The aim here is to find the pressure at which TiSi (Cmmm) has a mean nearest-neighbour distance of 2.602 Å, within 0.001 Å. The mean nearest-neighbour distance was calculated with PBEsol in VASP. Only the settings 0, 2.5, 5 and 7.5 GPa are accessible in these calculations.

The search begins at 0 GPa, with a result of 2.623 Å. Our value is too high. We know that pressure usually brings the atoms closer together, so the next setting to try is 2.5 GPa, and it yields 2.612 Å. Fitting a straight line to the last two points gives an estimate of about 4.8 GPa. The next run is at the nearest available setting, 5 GPa, and gives 2.602 Å. This value is close enough to the target of 2.602 Å, and no further runs are needed.